Which of 11 crystals that contain tin has a mean nearest-neighbour distance of 2.01 Å, within 0.03 Å? Candidates are calculated one after another with MACE-MPA-0 in MACE. The mean atomic mass, already known for each candidate, is listed below.

```
candidate             mean atomic mass (u)
ZnSnAsP (I2_12_12_1)                 72.50
Sr2NbSnO6 (P4/m)                     48.29
Cu3Sn (P6_3/mmc)                     77.34
Ge5Sn (Imm2)                         80.31
MgZn6SnO8 (Cm)                       41.46
Ti3Mn3Sn2 (P-6m2)                    68.23
Co2Cu3AuSn6 (P312)                  101.48
AgSn (CsCl type)                    113.29
NiAuSnBi (P3m1)                     145.84
HfZn2SnO6 (P2_1/c)                   52.40
Ge3SnSe4 (Pm-3m)                     81.56
```

The choice is guided by a trend seen in earlier results for crystals that contain tin: the mean atomic mass and the mean nearest-neighbour distance mostly rise together.

1. A mean nearest-neighbour distance of 2.47 Å is obtained for ZnSnAsP, the first candidate.
2. Too high. A lower mean atomic mass is chosen next, that of MgZn6SnO8 (41.46 u), which yields 2.01 Å.

The search among the crystals ends here, since this one fulfils the condition.